Here we search for one setting. What strain along [0001] under uniaxial stress brings the volume per atom of AlIn6As3P4 (R3m) to 25.668 Å³? We accept any result within 0.010 Å³. The runs use SIESTA with LDA. Keep in mind that we cannot pick any setting we like. Runs exist for -0.5, 0, +0.5 and +1 % and nothing else.

First try: +0.5 %. This gives 25.592 Å³.

So far the value is too low. Since stretching a crystal usually gives it more volume, the search moves to +1 %. That run gives 25.661 Å³. That meets the tolerance. No further runs are needed.